Target: a density of 5.5 g/cm³, within 0.1 g/cm³. Candidates: 10 crystals that contain germanium. Method: r2SCAN in VASP 6.6.1, one candidate per run. The mean atomic mass is known for every candidate. It is listed below.

| candidate | structure | mean atomic mass (u) |
|---|---|---|
| GeSnTeSe | Pmm2 | 99.48 |
| Si4Ge4PbC | R3m | 62.21 |
| Ti2Mo2Si5Ge3 | Amm2 | 53.83 |
| Sc2GeTe2Se2 | I-4m2 | 82.24 |
| KAgGeF6 | F-43m | 37.07 |
| Ge2TeS | P4/mmm | 76.23 |
| Pd4SiGe3 | Pm | 83.96 |
| GeSnO4 | F-43m | 42.56 |
| Si2Ge3Sn | P3m1 | 65.46 |
| Ti2SiGe | Pmn2_1 | 49.11 |

Among crystals that contain germanium, those with a higher mean atomic mass mostly have a higher density, according to earlier results. The search uses this trend. We start with KAgGeF6. It gives 3.7 g/cm³. Below the target, the search moves to a higher mean atomic mass and takes Si4Ge4PbC (62.21 u). This gives 4.9 g/cm³. The last two results suggest, by a linear estimate, a mean atomic mass of about 74.78 u. Ge2TeS is closest among those left, at 76.23 u. It yields 5.4 g/cm³. This is the crystal sought. In total, three runs were made.